Runs with PW91 in SIESTA are used to determine the strain along [001] under uniaxial stress at which MgZn3O4 (Cm) has a volume per atom of 12.433 Å³, within 0.005 Å³. Runs can be carried out at 0, +1, +2 and +3 %, and nowhere in between.

The initial calculation, at 0 %, returns 12.338 Å³. At this stage the result is too low. It is known that stretching a crystal usually gives it more volume, so the search moved to +1 %, which gave 12.380 Å³. The last two runs, joined by a straight line, reach the target at approximately +2.3 %. The next run is therefore at +2 %, which gives 12.413 Å³. On a linear estimate from the two latest runs, the target lies near +2.6 %. The nearest setting is +3 %, giving 12.434 Å³. As this is within the tolerance around the target, the search ends.